## Search for the biaxial strain in the (0001) plane that sets the density of Zr6CN3 (R3)

At what biaxial strain in the (0001) plane does the density of Zr6CN3 (R3) reach 6.919 g/cm³, within 0.020 g/cm³? Calculations with r2SCAN in VASP are used to answer this. Calculations are available only at -4.5, -3, -1.5 and 0 %.

The search begins at 0 %, with a result of 6.785 g/cm³.

It is known that stretching a crystal usually lowers its density. With the value so far too low, the search moves to -1.5 %, which yields 6.927 g/cm³.

The result lies within the tolerance, so the search stops here.

Exactly 6.919 g/cm³ would require about -1.42 %, as interpolation between the runs shows.